We look for the pressure at which FeC5O5 (C2/c) has a band gap of 3.269 eV. A result within 0.009 eV of this counts as a match. All runs use rVV10 in the unnamed code. To answer this, we work with a short list of settings: 0, 1.5, 3 and 6 GPa. No other settings can be used for the runs.

The first run, at 0 GPa, gives 3.355 eV. With 3 GPa, the next run gives 3.233 eV. We chose this setting because the first run, made at one end of the range, gave a value that was too high, which leaves only the settings on one side.

If we draw a straight line through the last two results, it meets the target at roughly 2.1 GPa. We take the closest available setting, 1.5 GPa, and get 3.272 eV. This is close enough to the target of 3.269 eV, so the search ends after three runs.